# Finding a crystal with a chosen minimum direct gap among films that contain phosphorus

Target: a minimum direct gap of 1.685 eV, within 0.060 eV. Candidates: 9 films that contain phosphorus. I calculate them one by one with PBE+D4, in CP2K.

From previous calculations, the candidates have the following mean nearest-neighbour distances:

| candidate | crystal structure | film | mean nearest-neighbour distance (Å) |
|---|---|---|---|
| GaP(110) | zinc blende | 9.6 Å | 2.343 |
| BP(11-20) | wurtzite | 8.0 Å | 1.900 |
| InP(110) | – | 10 Å, P at the surface | 2.541 |
| In3SbP2(010) | Imm2 | 13.1 Å | 2.603 |
| In5As2P3(110) | – | 10 Å, As at the surface | 2.555 |
| P3N5(100) | Imm2 | 5.2 Å | 1.578 |
| In5Sb2P3(110) | – | 10 Å, Sb at the surface | 2.579 |
| Cd2AsP(010) | – | 8 Å, P at the surface | 2.467 |
| In5P3N2(110) | – | 10 Å, N at the surface | 2.345 |

Previous results for films that contain phosphorus link mean nearest-neighbour distance and minimum direct gap. Those with a larger mean nearest-neighbour distance mostly have a smaller minimum direct gap, and I choose on that basis. First candidate: In5P3N2(110). Result: 0.223 eV. Below target. The next choice is BP(11-20), with a smaller mean nearest-neighbour distance of 1.900 Å, giving 1.693 eV. This is the crystal I was looking for.